# Finding the biaxial strain in the (11-20) plane that gives AuSn (NiAs type) a chosen minimum optical phonon frequency

For AuSn (NiAs type), we want to find the biaxial strain in the (11-20) plane at which the minimum optical phonon frequency comes to 49.12 cm⁻¹, within 0.60 cm⁻¹. We answer this with calculations using PBEsol in CP2K 2026.2. We cannot choose any setting we like here. The only ones we can run are -4.5, -3, -1.5 and 0 %.

Our first calculation is at 0 %, and the result is 54.14 cm⁻¹.

A value that is too high at an extreme setting narrows the search a good deal: only the settings on one side are left. Following this, we move on to −1.5 %. The calculation gives 52.26 cm⁻¹.

The last two runs define a straight line, and that line reaches the target near −4.0 %. The closest setting on offer is −4.5 %. It gives 41.92 cm⁻¹.

A straight line through the last two runs reaches the target at about −2.4 %. The nearest setting available is −3 %, and it gives 49.00 cm⁻¹.

That result lies within the tolerance, and we can stop here. The search took four runs.